At what pressure does CuRh2Se4 (spinel) reach a lattice parameter a of 9.7694 Å, within 0.0200 Å? Calculations with PBEsol in VASP can answer that, as follows. The set of settings is fixed at 0, 5, 10, 15 and 20 GPa, and runs outside that set are not possible.

At 15 GPa the result is 9.8662 Å. So far the result is too high, and because pressure usually shortens the lattice parameters, the search moves to 20 GPa. That run gives 9.7801 Å. That falls within the tolerance around the target, which ends the search.